Search over strain along [100] under uniaxial stress for a target minimum direct gap of Ge2SiN4 (I-42d)

The aim was to find the strain along [100] under uniaxial stress at which the minimum direct gap of Ge2SiN4 (I-42d) reached 2.54 eV, within 0.01 eV. This was answered with PBE calculations in GPAW 26.7.0. Runs were possible only at the following settings: -3, -1.5, 0, +1.5 and +3 %.

A first run at 0 % gave 2.47 eV.

The value was too low. With only one run, the direction was unknown, so a second run followed at -1.5 %, giving 2.54 eV. This was close enough to 2.54 eV, and the search was closed after two runs.